Selecting among films that contain aluminium by ionisation energy

Calculations with LDA in GPAW are used to find, among 12 films that contain aluminium, one whose ionisation energy is 5.20 eV within 0.09 eV. Candidates are taken one at a time. For each candidate, the band gap is already known from previous calculations and is tabulated below.

| candidate | crystal structure | film | band gap (eV) |
|---|---|---|---|
| Al2CO(11-20) | P-6m2 | 6.9 Å | 2.3 |
| AlAs(110) | zinc blende | 6.0 Å | 0.3 |
| AlN(10-10) | wurtzite | 21.4 Å | 2.8 |
| YScAlN3(11-20) | P3m1 | 4.7 Å | 0.6 |
| Al3GaSbAs3(010) | Cm | 10.2 Å | 0.6 |
| Al2O3(0001) | R-3c | 12.9 Å | 4.8 |
| GaAlSb2(11-20) | R3m | 4.3 Å | 1.2 |
| ScAlN2(11-20) | P-6m2 | 7.0 Å | 1.1 |
| AlBAs2(11-20) | R3m | 16.4 Å | 0.1 |
| AlIn2SbAs2(100) | Imm2 | 8.5 Å | 0.8 |
| AlIn2Sb3(11-20) | P3m1 | 4.5 Å | 1.1 |
| InAlN2(110) | I-42d | 9.9 Å | 1.1 |

Among films that contain aluminium, a larger band gap has mostly gone with a higher ionisation energy in earlier results, and the choice of candidates is guided by this.

1. For Al2CO(11-20), the first candidate, the ionisation energy comes out at 5.47 eV.
2. Too high, so the search moves to a smaller band gap. GaAlSb2(11-20), at 1.2 eV, yields 5.18 eV.

GaAlSb2(11-20) meets the target with 5.18 eV.